## Tuning the volume per atom of HfZnCu2S4 (I-42m) by biaxial strain in the (001) plane

This study addressed the biaxial strain in the (001) plane required for a volume per atom of 19.363 Å³ in HfZnCu2S4 (I-42m), within 0.010 Å³. The volume per atom was calculated with PBEsol using the unnamed code. Only the settings -0.8, 0, +0.8 and +1.6 % were available for the calculations.

The starting point was +0.8 %, with a result of 19.284 Å³. Because stretching a crystal usually gives it more volume and the last result was too low, the search proceeded to +1.6 %. This run gave 19.363 Å³. The result was accordingly accepted as matching the target of 19.363 Å³, and the search was stopped.